This memo tracks a search: for TiNbW2O8 (Pmmm), what strain along [010] under uniaxial stress brings the volume per atom to 11.485 Å³ within 0.010 Å³? Each run uses PBE in SIESTA 5.4.2. Keep in mind that the calculations can only be done at 0, +1, +2 and +3 %.

Our first run is at 0 %. It comes out at 11.394 Å³.

So far the result is too low. We know that stretching a crystal usually gives it more volume, so that points to +1 % as the next setting. It gives 11.459 Å³.

The step helped but did not reach the target, so the next run goes further, to +2 %. It comes out at 11.528 Å³.

Between +1 % and +2 % the result crosses 11.485 Å³, but there is no setting in between, and neither end is close enough. We report +1 %, which gives 11.459 Å³. A linear estimate places the target near +1.4 %.